Search over share of As replaced by P for a prescribed formation energy of Al5GaAs6 (Pmm2)

Using Quantum ESPRESSO with PBE, we determined which share of As replaced by P brings the formation energy of Al5GaAs6 (Pmm2) to -0.576 eV/atom, allowing a deviation of 0.007 eV/atom. Runs are available at 0, 16.7, 66.7, 83.3 and 100 % and at no other settings.

A calculation at 66.7 % gives a value of -0.549 eV/atom. As the result lies above the target and one point alone does not show which way to proceed, we tried 16.7 % next, obtaining -0.484 eV/atom. From the last two runs, a linear estimate puts the target at approximately 87 %. At 83.3 %, the closest available setting, the value is -0.572 eV/atom. As this falls within the tolerance, the search stops, having taken three runs in total.